# Crystals that contain aluminium: finding a match for a target minimum direct gap

Which of these 9 crystals that contain aluminium has a minimum direct gap of 2.9 eV, within 0.2 eV? We find out by calculating minimum direct gap for one candidate after another with r2SCAN+D4 in VASP 6.6.1. The structures themselves were relaxed beforehand with PBEsol.

We start from the mean atomic mass of each candidate, which is already known:

```
candidate        mean atomic mass (u)
Al2O3 (C2/m)                     20.4
Al2Te3 (R-3c)                    87.4
AlGaO3 (Pnma)                    28.9
Al2S3 (R-3c)                     30.0
AlInO3 (R-3c)                    38.0
Al2Se3 (R-3c)                    58.2
Al2O3 (R-3c)                     20.4
GaAlN2 (R-3m)                    31.2
Al2Ga2AsP3 (Pm)                  45.2
```

Here's a helpful pattern: among crystals that contain aluminium, the mean atomic mass and the minimum direct gap tend to move in opposite directions. A higher mean atomic mass mostly means a smaller minimum direct gap.

We begin with AlGaO3 and get a minimum direct gap of 3.5 eV.

Too high. Next is AlInO3, whose mean atomic mass is higher at 38.0 u, and it gives 2.8 eV.

So the search stops here: this crystal is the one, found after two runs.